Our candidates are 10 crystals of space group R3m. The goal is a maximum zone-centre phonon frequency without LO shift of 697.2 cm⁻¹, within 8.0 cm⁻¹. Each calculation uses r2SCAN in the unnamed code and covers one crystal. From earlier calculations, each candidate has a known volume per atom. The table collects them.

| candidate | volume per atom (Å³) |
|---|---|
| Zn3CdSe2S2 | 22.541 |
| Zn2TeSe | 25.623 |
| Zn3AlInO6 | 11.434 |
| Al4CdAs4S | 23.268 |
| Mg2SeS | 24.439 |
| Ga3In2As2P3 | 23.429 |
| Al2AsP | 21.684 |
| Al4CdAs4Te | 24.869 |
| Al4CdAs4Se | 23.846 |
| Cd2TeS | 30.080 |

Earlier results give us a rule of thumb for crystals of space group R3m. When the volume per atom is larger, the maximum zone-centre phonon frequency without LO shift is mostly lower. This guides which candidate we try.

The first candidate is Al2AsP. Its maximum zone-centre phonon frequency without LO shift comes out as 421.6 cm⁻¹. This is too low, so we go to a crystal with a smaller volume per atom. That is Zn3AlInO6, with 11.434 Å³. Its result is 697.2 cm⁻¹. It meets the target within the tolerance. We have found our crystal.